This search targets a mean nearest-neighbour distance of 1.7409 Å, within 0.0007 Å, for AlGa2BN4 (Pm). The variable is the biaxial strain in the (001) plane, and PBEsol calculations in VASP supply each value. Runs are available at -3, -2, -1 and 0 % and at no other settings.

At 0 %, the first calculation yields 1.7453 Å. The search now has a value that is too high. Because stretching a crystal usually moves its atoms apart, it turns to -2 %, and this run produces 1.7358 Å.

From the last two runs, a linear estimate gives about -0.9 %. The nearest setting we can use is -1 %, which yields 1.7405 Å. This meets the target of 1.7409 Å within the tolerance, so no further runs are needed.